Locating a crystal with a specified surface energy among films that contain tungsten

Among 11 films that contain tungsten, a crystal with a surface energy of 2.48 J/m², within 0.10 J/m², was sought. Candidates were calculated one after another with PBEsol in VASP 6.6.1. For each candidate, the mean nearest-neighbour distance from earlier calculations is collected in the table below.

```
candidate	crystal structure	film	mean nearest-neighbour distance (Å)
WMoSi4(101)	P4/mmm	5.9 Å	2.528
Nb2WMo2(0001)	R-3m	13.8 Å	2.661
WB(110)	I4_1/amd	4.4 Å	2.033
In2WMoAs2(100)	C2/m	9.3 Å	2.661
RhWS2O2(010)	Cmmm	4.0 Å	2.119
MgWO4(110)	I4_1/amd	7.1 Å	1.832
WSiC2(11-20)	R3m	9.3 Å	1.895
AgW4(110)	I4/mmm	6.8 Å	2.638
TaW2(001)	Fmmm	6.7 Å	2.741
RhW(100)	Pmma	8.8 Å	2.606
VWSi4(110)	C2/m	8.8 Å	2.506
```

In selecting candidates, I relied on the trend found earlier for films that contain tungsten: those with a larger mean nearest-neighbour distance mostly showed a higher surface energy.

The calculation for RhW(100), the first candidate, gave 2.80 J/m². The value exceeded the target, and VWSi4(110), whose mean nearest-neighbour distance of 2.506 Å was smaller, was calculated next. It gave 2.54 J/m². This was the crystal that had been sought, and the search ended there.